The question here is what biaxial strain in the (110) plane brings the mean nearest-neighbour distance of Ge (diamond) to 2.4669 Å, to within 0.0040 Å. Calculations with PBE+D3(BJ) in VASP 6.6.1 answer it. Calculations were possible at -3, -2, -1 and 0 %, and at no other settings.

The first calculation, at 0 %, gives 2.4777 Å. The value so far is too high. Since stretching a crystal usually moves its atoms apart, the next run goes to -1 %, which gives 2.4600 Å. This search ends without a match. The target, 2.4669 Å, falls between the results for the neighbouring settings -1 % and 0 %, and neither is close enough. -1 % comes nearest, with 2.4600 Å. A linear estimate puts the target at roughly -0.6 %.